To find which of 11 crystals that contain niobium has a bulk modulus of 163 GPa within 5 GPa, calculations with PET-MAD-S 1.6 in UPET were carried out candidate by candidate.

The following table gives the formation energy of the candidates, taken from earlier calculations.

```
candidate            formation energy (eV/atom)
TaNb (CsCl type)                        -0.0064
Nb2W3Mo (P3m1)                          -0.0398
Hf3NbN4 (C2/c)                          -1.7567
NbPtMo2 (P4_2/mmc)                      -0.2286
HfTi4NbC6 (P3m1)                        -0.9990
TaNb2 (cubic Laves)                      0.1337
NbV2Mo2C5 (I4/mmm)                      -0.3053
TiNbCN (I-4m2)                          -1.2589
Nb4C3N (Pm-3m)                          -0.8036
Nb3V2CN4 (Amm2)                         -1.1395
TaNbTeC (Imm2)                          -0.0834
```

The selection was guided by earlier results for crystals that contain niobium, in which a higher formation energy is mostly accompanied by a lower bulk modulus.

The first candidate is NbPtMo2, whose bulk modulus was calculated as 207 GPa. A crystal with a higher formation energy was needed after this high value, and TaNb2, at 0.1337 eV/atom, was calculated, giving 164 GPa. This crystal is thus the one that was looked for, and no further candidates were calculated.